Calculations with PBE in VASP 6.6.1 were performed for one candidate at a time, to identify which of 13 crystals of space group P3m1 that contain sulfur has a formation energy of -1.00 eV/atom within 0.03 eV/atom.

The mean atomic mass of each candidate, known beforehand, is listed below.

```
candidate,mean atomic mass (u)
Cd4TeSe2S,96
Mg3Cd3SeS5,54
Zn2Cd2SeS3,66
Cd6SeS5,76
Cd6Te2SeS3,92
Zn3Cd5SeS7,66
MgZn2HgS4,60
Hg4TeSe2S,140
Cd8TeSe3S4,87
Cd2PbSeS2,96
K2Pb2CS,89
Zn4TeSe2S,72
Mg2BeSeS2,33
```

The choice of candidates relied on earlier results for crystals of space group P3m1 that contain sulfur, in which the formation energy is mostly higher where the mean atomic mass is higher.

For MgZn2HgS4, the first candidate, the calculated formation energy is -0.76 eV/atom. This is above the target, so a crystal with a lower mean atomic mass was chosen next: Mg2BeSeS2, whose mean atomic mass is 33 u. It gives -1.11 eV/atom. This is below the target, so a crystal with a higher mean atomic mass was chosen next: Mg3Cd3SeS5, whose mean atomic mass is 54 u. It gives -1.00 eV/atom. This crystal meets the criterion, and the search stops here.